I sought, among 13 crystals that contain cadmium, a crystal with a shear modulus of 52 GPa within 1 GPa. The shear modulus was computed with vdW-DF-cx in SIESTA 5.4.2, one candidate at a time. The following table summarises the volume per atom of each candidate, taken from calculations carried out earlier.

```
candidate,volume per atom (Å³)
ZnCdTe2 (P3m1),32.033
Cd6Mo (Fm-3m),21.023
CdSn2Se2S (P3m1),24.843
CdHgSeS (P3m1),26.721
CdTe (zinc blende),34.236
AlCdSbSe (R3m),29.203
Cd4Te3Se (P-43m),32.646
RbCdSb (P4/nmm),33.693
CdTe (rock salt),27.601
CdZnS2 (P3m1),22.509
Cd2I3Cl (R-3m),33.532
In2CdTe4 (I-4),34.613
Sc3CdC (Pm-3m),18.438
```

Among crystals that contain cadmium, a larger volume per atom has mostly gone together with a lower shear modulus in earlier results, and I let this guide my choice. The first candidate is ZnCdTe2, with a shear modulus of 15 GPa. This is too low, so I turned to a crystal with a smaller volume per atom: Sc3CdC, whose volume per atom is 18.438 Å³. It gives 52 GPa. That matches the target of 52 GPa, and the search among the crystals is complete.